The question was at which biaxial strain in the (0001) plane Al2AsP (P3m1) would have a volume per atom of 21.80 Å³, to within 0.06 Å³. Calculations with GFN1-xTB in tblite 0.8.0 were used to answer it. The only settings at which runs could be carried out were 0, +1.2, +2.4 and +3.6 %.

The first run, at 0 %, gave 21.45 Å³.

At this point the value was too low. From physics, stretching a crystal usually gives it more volume. Following this, +2.4 % was run next and gave 22.22 Å³.

A linear estimate from the last two runs put the target at about +1.1 %. The closest setting available was +1.2 %, and the run there gave 21.83 Å³.

Since this lay within the tolerance, no further runs were needed, and three runs had been made in total.